### A crystal with the wanted shear modulus among crystals that contain cobalt

Which of 10 crystals that contain cobalt has a shear modulus of 40.1 GPa, to within 0.9 GPa? I answer it with SevenNet-0 in SevenNet, one candidate after another.

Here is the volume per atom for each candidate, as known from earlier calculations.

```
candidate    structure  volume per atom (Å³)
NbMnAlCo         F-43m                13.389
MnFeCoNi5         Pmmm                11.108
CoNi3Si2Ge2         Pm                12.727
TaNb2Co8Mo        P3m1                12.604
Sr2CoNiO5       P4/mmm                12.773
Co6NiPt         P4/mmm                11.533
Co2PdSi6        I4/mmm                13.956
Co9Cu5            Amm2                11.172
HfTiTaCo9         P4mm                12.174
MnAl4CoNi4        P4mm                11.942
```

The choice follows a trend from earlier results for crystals that contain cobalt: a larger volume per atom mostly comes with a lower shear modulus.

I start with Co6NiPt, which gives 63.2 GPa. The value is too high. Next is Sr2CoNiO5, with a larger volume per atom of 12.773 Å³, and it gives 39.8 GPa. That is within the tolerance, so this is the crystal the search was for.